# A search among crystals of space group I-4m2 for a given mean nearest-neighbour distance

Among 9 crystals of space group I-4m2, one with a mean nearest-neighbour distance of 2.616 Å (tolerance 0.020 Å) is sought. Candidates are calculated one after the other with r2SCAN in VASP. Each candidate's mean atomic mass, which is known beforehand, is given below.

| candidate | mean atomic mass (u) |
|---|---|
| AlB2Sb3 | 69.0 |
| Al2InAs2N | 55.4 |
| Zn5Te4Se | 91.6 |
| Hf2SiSnO8 | 52.6 |
| In2CuBiSe2 | 110.0 |
| Be2Cd3TeS4 | 61.1 |
| SmGa3Cu | 84.6 |
| Ti2W2CN | 81.6 |
| TiTa2NbN4 | 69.8 |

Since earlier results for crystals of space group I-4m2 show that a higher mean atomic mass mostly goes with a larger mean nearest-neighbour distance, the mean atomic mass serves as a guide in this search. A first calculation, for Ti2W2CN, yields 2.036 Å. This is too low, so a crystal with a higher mean atomic mass is next: In2CuBiSe2, whose mean atomic mass is 110.0 u. It gives 2.605 Å. Since this is within the tolerance of the target, no further crystals need to be examined.